## Finding a crystal with a chosen effective electron mass among crystals of space group P3m1

The question is which of 12 crystals of space group P3m1 has an effective electron mass of 0.71 mₑ, within 0.02 mₑ. The effective electron mass is calculated for one candidate at a time with LAK in VASP 6.6.1. Before these calculations, all structures were relaxed with PBEsol.

Earlier calculations provide the minimum direct gap for all candidates. The table gives them.

| candidate | minimum direct gap (eV) |
|---|---|
| Cd5HgSeS5 | 1.17 |
| Y2GaN3 | 2.10 |
| Zn3Be3Se5S | 3.16 |
| AlGaInAs3 | 1.01 |
| Al4Ga2P5N | 0.49 |
| CaMgTe2 | 3.09 |
| Sc2AlGaN4 | 3.64 |
| ScGaInN3 | 2.61 |
| CsRbHfF6 | 8.08 |
| ZnCd5SeS5 | 1.66 |
| LaScO3 | 4.38 |
| Zn3Cd3Se5S | 1.56 |

The choice of candidate follows a rule for crystals of space group P3m1. In earlier results, a larger minimum direct gap mostly came with a larger effective electron mass.

The search starts with AlGaInAs3. The result is 0.09 mₑ. The target is higher. Hence LaScO3 is tried, whose minimum direct gap is larger at 4.38 eV. Its value is 1.03 mₑ. If the last two results are joined by a straight line, the target corresponds to a minimum direct gap of roughly 3.23 eV. Among those not yet calculated, Zn3Be3Se5S (3.16 eV) is nearest, and the result is 0.30 mₑ. The linear estimate from the last two results is a minimum direct gap of roughly 3.85 eV. Sc2AlGaN4, with 3.64 eV, is the closest of those left, and its result is 0.32 mₑ. The search ends without a match. The results so far and the rule that guided the search place the wanted minimum direct gap between 3.64 eV and 4.38 eV. No untried candidate has a minimum direct gap in that range. The closest result was that of LaScO3, at 1.03 mₑ.